Searching crystals that contain nitrogen for a target elastic constant C11

Which of 10 crystals that contain nitrogen has an elastic constant C11 of 518.46 GPa, within 20.00 GPa? The elastic constant C11 is calculated with MACE-MPA-0 in MACE, one candidate at a time. Earlier calculations give the formation energy of each candidate:

```
candidate,formation energy (eV/atom)
Ga6Sb2P3N (P3m1),-0.151
MgSnN2 (P-6m2),-0.295
ZrTaN2 (P-6m2),-1.415
Zr2CrN (P6_3/mmc),-0.591
Hf5NbC3N3 (P3m1),-1.373
RbScCdN2 (P-4m2),-0.363
ZrN (rock salt),-1.744
Nb5VN6 (P-6),-0.898
Hf2TiC2N (I4mm),-1.267
Zr5Hf3N8 (P3m1),-1.730
```

Guide: for crystals that contain nitrogen, earlier results show a lower elastic constant C11 mostly where the formation energy is higher.

1. Start with MgSnN2: 164.95 GPa.
2. Below the target, so a lower formation energy is needed: ZrTaN2, at -1.415 eV/atom, gives 515.68 GPa.

This matches 518.46 GPa within the tolerance, so this crystal is the one looked for.